**Which of the crystals that contain gold has the wanted Young's modulus**

Among 8 crystals that contain gold, a crystal with a Young's modulus of 170.81 GPa, within 2.00 GPa, is sought. Each Young's modulus comes from a PBEsol calculation in the unnamed code, done one candidate after another.

From earlier calculations, the volume per atom is known for every candidate:

```
candidate   structure  volume per atom (Å³)
InAuTe2           R3m                  32.7
InAuPdSb         P3m1                  21.0
Cs2CuAuO2        C2/m                  27.4
AuSn        NiAs type                  22.6
Mg2AlAuTe4      I-42m                  31.3
Al2CoAu       Heusler                  13.6
AlGa2Au3O6       C2/m                  11.7
NiAuSn8          C222                  23.5
```

Guiding the choice here is a trend from earlier results for crystals that contain gold, in which a larger volume per atom mostly comes with a lower Young's modulus. The first candidate is InAuTe2, with a Young's modulus of 33.22 GPa. AlGa2Au3O6 follows, as its volume per atom of 11.7 Å³ is smaller and the last result was too low. The result is 172.02 GPa. This is within the tolerance of the target, so this crystal is the one sought.